Search over pressure for a chosen minimum direct gap of AlP (wurtzite)

Runs with PBEsol in Quantum ESPRESSO are used to find the pressure at which AlP (wurtzite) reaches a minimum direct gap of 2.38 eV. A deviation of up to 0.01 eV is accepted. Calculations are available only at 0, 2, 4 and 8 GPa.

At 0 GPa, the first run gives 2.31 eV. The first run used an extreme setting. Its value was too low. Only settings on one side remain. The next run uses 4 GPa. It gives 2.45 eV.

A linear estimate from the last two runs puts the target near 2.0 GPa. The closest setting that can be used is 2 GPa. The run there gives 2.38 eV. The target of 2.38 eV is reached within the tolerance. The search ends after three runs.